We look for a crystal with an elastic constant C44 of 40.93 GPa, allowing 2.00 GPa, among 12 crystals of space group R3m that contain phosphorus. One candidate at a time is calculated with PBEsol in VASP 6.6.1. For each candidate, the volume per atom is already known from previous calculations:

| candidate | volume per atom (Å³) |
|---|---|
| AlGa3InP5 | 21.17 |
| Ga5Sb3P2 | 25.06 |
| InBP2 | 17.86 |
| InBSbP | 21.54 |
| In2PN | 20.15 |
| AlBP2 | 15.84 |
| Al3GaInP5 | 21.33 |
| B5As2P3 | 12.37 |
| GaIn4As4P | 26.55 |
| In4Sb2AsP | 30.64 |
| Al3InP4 | 21.62 |
| GaBP2 | 15.62 |

For crystals of space group R3m that contain phosphorus, previous results suggest a simple guide: where the volume per atom is larger, the elastic constant C44 is mostly lower. The candidates are picked with this in mind.

First calculated is In2PN, and the result is 27.71 GPa. Because this is too low, we try InBP2, which has a smaller volume per atom (17.86 Å³), and obtain 41.30 GPa. That is within the tolerance of the target, and this crystal is the one we wanted.